This section describes a search for the share of Al replaced by Ga that brings the mean nearest-neighbour distance of AlH3 (Fd-3m) to 1.752 Å, within 0.001 Å. All runs use AM05 in SIESTA. The set of admissible settings is restricted to 0, 25, 50, 75 and 100 %.

At 0 %, the starting point, the calculation returns 1.745 Å. With the first run placed at the limit of the range and its value below the target, the choice of direction is fixed. The workflow proceeds to 25 %, for which the result is 1.749 Å. From the last two points, a linear estimate puts the target at roughly 44 %. Using 50 %, the nearest available setting, the calculation gives 1.752 Å. This is sufficiently close to 1.752 Å, and the search concludes at this point.